We search 11 crystals that contain niobium for one with a density of states near the Fermi level of 0.248 states/eV per atom to within 0.020 states/eV per atom, running r2SCAN calculations in the unnamed plane-wave code one candidate at a time.

For each candidate, the volume per atom is known from earlier calculations and appears below.

\begin{tabular}{lrr}
\hline
candidate & structure & volume per atom (Å³) \\
\hline
HfNbC2 & P-3m1 & 12.49 \\
NbCrMo & P3m1 & 15.01 \\
Ta3Nb2N5 & P-6m2 & 10.81 \\
TaNbP2 & P4/mmm & 16.14 \\
TaNb2Ge6 & C222 & 16.12 \\
ZrNbCN & Pmm2 & 12.06 \\
NbW4Mo & C2/m & 16.14 \\
NbMo3 & Immm & 16.15 \\
HfNb2VN4 & P-6m2 & 10.37 \\
NbMoN & P3m1 & 12.95 \\
TaNb3 & P4/mmm & 18.03 \\
\hline
\end{tabular}

For crystals that contain niobium, earlier results suggest a simple guide: a larger volume per atom usually comes with a higher density of states near the Fermi level. Our first calculation is for NbW4Mo, and it gives a density of states near the Fermi level of 0.377 states/eV per atom. We need to come down, so we try a smaller volume per atom: NbCrMo at 15.01 Å³, which gives 0.569 states/eV per atom. The result for NbCrMo moved away from the target, against the rule of thumb, so the volume per atom is not all that counts. The search goes on. We need to come down, so we try a smaller volume per atom: NbMoN at 12.95 Å³, which gives 0.619 states/eV per atom. The rule of thumb does not hold for NbMoN, whose result moved away from the target. Other factors besides the volume per atom matter, so we carry on. With the result above the target, the next choice is HfNb2VN4, which has a smaller volume per atom of 10.37 Å³. Its result is 0.235 states/eV per atom. That lies close enough to 0.248 states/eV per atom, so this is the crystal the search was meant to find.